Matching the mean nearest-neighbour distance of Na2TaBiO6 (P4/mmm) to a target by changing the strain along [100] under uniaxial stress

The aim is to find the strain along [100] under uniaxial stress at which Na2TaBiO6 (P4/mmm) has a mean nearest-neighbour distance of 2.1723 Å, to within 0.0007 Å. Calculations use PBE in VASP. The available settings are -2, -1, 0, +1 and +2 %. No other settings can be run.

First run: 0 %, giving 2.1689 Å. The current result is too low. It is known that stretching a crystal usually moves its atoms apart. This points to +1 %, which gives 2.1708 Å. Drawing a straight line through the last two results gives about +1.8 %. At +2 %, the nearest setting, the result is 2.1725 Å. This value is within the tolerance of the target. The search took three runs in total.

All runs described above are listed here in order.

| strain (%) | mean nearest-neighbour distance (Å) |
|---|---|
| 0 | 2.1689 |
| 1 | 2.1708 |
| 2 | 2.1725 |